**Data for crystals that contain nitrogen: locating a given density**

Which of 12 crystals that contain nitrogen has a density of 12.5 g/cm³, within 0.3 g/cm³? To answer this, the density is calculated for one candidate at a time with PBEsol in the unnamed code. The table below gives the known mean atomic mass of each candidate.

| candidate | structure | mean atomic mass (u) |
|---|---|---|
| ScInN2 | Pmn2_1 | 46.95 |
| Hf2TiTaN4 | I-4m2 | 80.23 |
| YGa2N3 | P2_1/m | 45.06 |
| HfTa2Nb3N6 | Amm2 | 75.26 |
| YSc2In2N5 | Imm2 | 47.85 |
| Nb3Mo3C2N4 | P-3m1 | 53.88 |
| NbN | wurtzite | 53.46 |
| NbVN | P3m1 | 52.62 |
| NbMoN2 | P-6m2 | 54.22 |
| TiNb2CN2 | P-6m2 | 45.62 |
| Si2GeN4 | Pm | 26.40 |
| Al3Ga2InN6 | P3m1 | 34.94 |

The choice is guided by earlier results for crystals that contain nitrogen: within that group, those with a higher mean atomic mass mostly show a higher density.

Beginning with YGa2N3, the result is 5.8 g/cm³. The result is below the target, which points to a crystal with a higher mean atomic mass. Hf2TiTaN4, whose mean atomic mass is 80.23 u, gives 12.5 g/cm³. The search therefore ends here, after two runs, with this crystal as the answer.